### Target work function search in films that contain iridium

Among 12 films that contain iridium, we look for a work function of 4.4 eV, to within 0.1 eV, running PBEsol in the unnamed code for one candidate after another. The mean nearest-neighbour distance of each candidate is known from earlier calculations, as listed below.

| candidate | crystal structure | film | mean nearest-neighbour distance (Å) |
|---|---|---|---|
| TiIr2WO8(010) | Immm | 9.7 Å | 1.92 |
| Al4NiIr2Ru(10-10) | R-3m | 4.8 Å | 2.47 |
| Al4CoIr2(0001) | R-3m | 13.3 Å | 2.49 |
| Ni3Pd5Ir2Ge10(100) | – | 9 Å, Ir at the surface | 2.42 |
| NiIr2Si6(100) | I4/mmm | 3.9 Å | 2.34 |
| Ti3Ir3Se2O10(100) | – | 10 Å, Se at the surface | 2.02 |
| Co3Ni5Ir2Si20(11-20) | – | 9 Å, Ir at the surface | 2.30 |
| RhIr3(010) | C2/m | 8.1 Å | 2.59 |
| Mn2PtIr(001) | C2/m | 4.3 Å | 2.55 |
| IrSn2(111) | fluorite | 14.7 Å | 2.73 |
| Co4Pd2Ir(100) | – | 10 Å, Ir at the surface | 2.44 |
| CoIrSiGe(100) | P2_1 | 13.8 Å | 2.33 |

Earlier results for films that contain iridium show that those with a larger mean nearest-neighbour distance mostly have a smaller work function. This guides the choice. First up: NiIr2Si6(100), with a work function of 4.8 eV. Since the result exceeds the target, Mn2PtIr(001) follows, with a larger mean nearest-neighbour distance of 2.55 Å, and yields 4.8 eV. That is too high, so a crystal with a larger mean nearest-neighbour distance is next: IrSn2(111), whose mean nearest-neighbour distance is 2.73 Å. It gives 4.4 eV. After three runs, IrSn2(111) gives 4.4 eV, which meets the target of 4.4 eV.